**Screening crystals that contain yttrium for a given formation energy**

We look for a formation energy of -1.5684 eV/atom, within 0.1000 eV/atom, among 14 crystals that contain yttrium. Each candidate is calculated in turn with r2SCAN in GPAW 26.7.0.

We already have the mean atomic mass for all candidates, as listed here.

```json
[
  {"candidate": "Y2O3", "structure": "Pnma", "mean atomic mass (u)": 45.2},
  {"candidate": "YSc3Al2N6", "structure": "Pmm2", "mean atomic mass (u)": 30.1},
  {"candidate": "YAlO3", "structure": "Imma", "mean atomic mass (u)": 32.8},
  {"candidate": "YSc5N6", "structure": "Cmmm", "mean atomic mass (u)": 33.1},
  {"candidate": "Y2Sc2InN5", "structure": "C2/m", "mean atomic mass (u)": 45.3},
  {"candidate": "LuYZrTa", "structure": "Pmm2", "mean atomic mass (u)": 134.0},
  {"candidate": "Y3InN4", "structure": "C2/c", "mean atomic mass (u)": 54.7},
  {"candidate": "YTaO4", "structure": "C2/c", "mean atomic mass (u)": 55.6},
  {"candidate": "YMg", "structure": "CsCl type", "mean atomic mass (u)": 56.6},
  {"candidate": "Y2In3N5", "structure": "Immm", "mean atomic mass (u)": 59.2},
  {"candidate": "Lu2Y2S5O", "structure": "C2", "mean atomic mass (u)": 70.4},
  {"candidate": "Li3YBr6", "structure": "Fm-3m", "mean atomic mass (u)": 58.9},
  {"candidate": "YTaO4", "structure": "P2/c", "mean atomic mass (u)": 55.6},
  {"candidate": "Y6AlGaC2", "structure": "Fm-3m", "mean atomic mass (u)": 65.4}
]
```

In previous results for crystals that contain yttrium, the formation energy is mostly higher when the mean atomic mass is higher. That trend guides which candidate to try.

We start with Y6AlGaC2. Its formation energy comes out as -0.6164 eV/atom.

Since the value lies above the target, we take Y2Sc2InN5, whose mean atomic mass is lower at 45.3 u. Its result is -1.6056 eV/atom.

Since this lies within the tolerance, the search ends with this crystal.